For LaIrGe (I4_1md), the question was at which strain along [001] under uniaxial stress its mean nearest-neighbour distance would equal 2.6900 Å, to within 0.0020 Å. Runs with PET-OMat-S in UPET were made to answer it. Only the settings -1.6, -0.8, 0, +0.8 and +1.6 % were available for the runs.

Starting at 0 %, the first result was 2.6740 Å.

The value so far was too low. Since stretching a crystal usually moves its atoms apart, the next run used +1.6 %, which gave 2.6905 Å.

This was within the tolerance, and the search ended there.

Interpolation between the runs put the setting for exactly 2.6900 Å at about +1.552 %.